Calculations with PBEsol in VASP were used to establish the biaxial strain in the (010) plane at which SiGeN2O (Cc) attained a strain normal to the plane of −0.65 %, with a tolerance of 0.10 %. The grid of settings comprised -3, -1.5, +1.5 and +3 % only.

At −1.5 %, the initial calculation yielded 0.70 %. Because a crystal that is stretched in a plane usually gets thinner across it, and the result up to that point was too high, +1.5 % was chosen next. It gave −0.71 %. This agreed with the target of −0.65 % within the tolerance, and no more runs were needed after two runs. The setting at which exactly −0.65 % would be reached, interpolated between the runs, was about +1.37 %.